r2SCAN+rVV10 calculations in the unnamed code locate the pressure that gives H2SeC6S2I2 (P-1) a lattice parameter a of 6.8396 Å, within 0.0400 Å. The setup permits calculations at 0, 2, 4, 6 and 8 GPa and at no other settings.

The search begins at 2 GPa, which gives 7.0486 Å.

The current result is too high, and pressure usually shortens the lattice parameters. The search therefore tries 4 GPa next and obtains 6.8502 Å. That result meets the tolerance, and the search ends after two runs.